I search for the biaxial strain in the (11-20) plane at which the density of LaB2 (P6/mmm) comes to 6.565 g/cm³, accepting a deviation of 0.020 g/cm³. Each run is a PBEsol calculation in Quantum ESPRESSO. Only the following settings can be computed: -1.5, 0, +1.5 and +3 %.

At 0 % I obtain 6.657 g/cm³. +1.5 % is the next setting I try, because the value is too high and stretching a crystal usually lowers its density. It yields 6.576 g/cm³. This satisfies the tolerance, so no further run is needed.